## Finding the pressure that gives ZnIn2O4 (Pnma) the wanted change in volume per atom

We want to find the pressure at which ZnIn2O4 (Pnma) has a change in volume per atom of -3.48 %, give or take 0.20 %. To find it, we run PBEsol in SIESTA. Runs exist for 1.5, 3, 4.5 and 6 GPa. Those are the only settings we can pick from.

Our first setting is 6 GPa, and it gives -4.42 %.

So the opening run was at the edge of the range, and it gave too low a value. There is no room to go further out, which means every remaining candidate is on one side. We take 3 GPa next and get -2.48 %.

A linear estimate from the last two points puts the target near 4.5 GPa. So we go to 4.5 GPa, the closest available setting, and get -3.46 %.

This result is within the tolerance, which ends the search.